Target: a refractive index of 1.59 (tolerance 0.03) among 11 crystals that contain oxygen. I run r2SCAN+D3(BJ) in the unnamed code on one candidate after another. From earlier calculations I already have the minimum direct gap of each candidate:

```json
[
  {"candidate": "SrTiO3 (R3c)", "minimum direct gap (eV)": 2.452},
  {"candidate": "SiO2 (I-42d)", "minimum direct gap (eV)": 6.673},
  {"candidate": "KNbO3 (P4mm)", "minimum direct gap (eV)": 2.906},
  {"candidate": "TiO2 (I4_1/amd)", "minimum direct gap (eV)": 2.876},
  {"candidate": "MgTiO3 (R3c)", "minimum direct gap (eV)": 4.071},
  {"candidate": "LaLuO3 (P-6m2)", "minimum direct gap (eV)": 2.505},
  {"candidate": "Ba2SnO4 (I4/mmm)", "minimum direct gap (eV)": 3.876},
  {"candidate": "Au2C2SN2O (Pm)", "minimum direct gap (eV)": 2.209},
  {"candidate": "GeO2 (P6_222)", "minimum direct gap (eV)": 4.144},
  {"candidate": "Si3CO8 (C2/m)", "minimum direct gap (eV)": 3.674},
  {"candidate": "SiO2 (C222_1)", "minimum direct gap (eV)": 6.400}
]
```

For crystals that contain oxygen, earlier results suggest that the refractive index is mostly lower where the minimum direct gap is larger. I pick candidates on that basis.

I start with SiO2 (C222_1): 1.48.

Below target, so I go to GeO2, with a smaller minimum direct gap of 4.144 eV, and get 1.61.

It matches 1.59 within the tolerance, so this is the crystal I wanted.